The task in this exercise is to find the biaxial strain in the (0001) plane that brings the band gap of Hf3SnO8 (P3m1) to 3.77 eV, to within 0.01 eV, using LDA as implemented in VASP. Calculations are available only at the following settings: -0.8, 0, +0.8 and +1.6 %.

At 0 %, the first result is 3.87 eV.

So far the value is above the target. A second point at +0.8 % gives 3.83 eV.

Fitting a straight line to the last two results puts the target at roughly +2.00 %. Running at +1.6 %, the nearest setting, gives 3.77 eV.

So +1.6 % is the answer, giving 3.77 eV.